### Search for a specific density among crystals with the rock-salt structure

The aim was to find, among 15 crystals with the rock-salt structure, a crystal whose density is 13.9 g/cm³ to within 0.4 g/cm³. Each candidate was calculated separately using PBE in VASP 6.6.1.

For guidance, the table gives the known mean atomic mass of every candidate.

| candidate | mean atomic mass (u) |
|---|---|
| RhGe | 88 |
| RbTl | 145 |
| AgAu | 152 |
| PtBi | 202 |
| YBe | 49 |
| NdNb | 119 |
| CO | 14 |
| AlCo | 43 |
| AuW | 190 |
| KPt | 117 |
| CsSe | 106 |
| CdH | 57 |
| BBi | 110 |
| CoW | 121 |
| AgAs | 91 |

The choice of the next candidate is guided by earlier results for crystals with the rock-salt structure, in which a higher mean atomic mass mostly coincided with a higher density.

The first candidate is RhGe, with a calculated density of 9.0 g/cm³. Too low, so RbTl was next, as its mean atomic mass of 145 u is higher. The result was 4.2 g/cm³. The result for RbTl moved away from the target, against the rule of thumb, so the mean atomic mass is evidently not all that counts. Since the result is below the target, I chose a crystal with a higher mean atomic mass, namely PtBi (202 u), which gave 14.2 g/cm³. This crystal is accordingly the one that was being looked for, and no further candidates need to be examined.